Finding the biaxial strain in the (010) plane at which ZnBe10CdO12 (P1) reaches a given density

At what biaxial strain in the (010) plane does the density of ZnBe10CdO12 (P1) reach 3.891 g/cm³, to within 0.007 g/cm³? We answer this with calculations using MACE-MPA-0 in MACE. In this exercise the calculations can be carried out only at the settings 0, +1, +2 and +3 %, so the answer must be chosen from among these values.

At +3 %, the starting point, the result is 3.756 g/cm³. At this stage the value is too low. It is known that stretching a crystal usually lowers its density, and so the setting +2 % should bring the value closer to the target. The run gives 3.800 g/cm³. A linear estimate from the last two points puts the target at roughly -0.1 %, so the next run is at 0 %, the nearest setting we can use. It yields 3.891 g/cm³. That is close enough to 3.891 g/cm³ to meet the tolerance, and the search is therefore finished.

The following table brings the runs together in the order in which they were made, so the steps of the exercise can be followed at a glance.

| strain (%) | density (g/cm³) |
|---|---|
| 3 | 3.756 |
| 2 | 3.800 |
| 0 | 3.891 |